The aim is to find, among 10 crystals of space group I4/mmm, a crystal whose formation energy is −0.58 eV/atom to within 0.10 eV/atom. Each candidate is calculated in turn with PBEsol using VASP 6.6.1.

Each candidate comes with a known mean atomic mass, listed here.

\begin{tabular}{lr}
\hline
candidate & mean atomic mass (u) \\
\hline
CeCu2Ge2 & 82.49 \\
LiHf2 & 121.31 \\
Ba2HfO4 & 73.88 \\
BaNbSb2 & 118.44 \\
Ca2CrCl2O2 & 33.58 \\
Ba2SiO4 & 52.39 \\
CuAuSn & 126.41 \\
LaRh2Ge2 & 98.00 \\
Ge4SnSe5 & 80.41 \\
Sr2Fe2Se2OF2 & 55.43 \\
\hline
\end{tabular}

For crystals of space group I4/mmm, earlier results show that the formation energy is mostly higher where the mean atomic mass is higher, so the search follows that trend.

First up is Sr2Fe2Se2OF2, with a result of −2.01 eV/atom.

The value falls short, so the next choice is LaRh2Ge2, whose mean atomic mass of 98.00 u is higher. Its result is −0.93 eV/atom.

From a straight line through the last two points, the target should lie at a mean atomic mass of around 111.80 u. BaNbSb2, at 118.44 u, is the closest of those left and gives −0.57 eV/atom.

That matches the target of −0.58 eV/atom, and the search ends after three runs.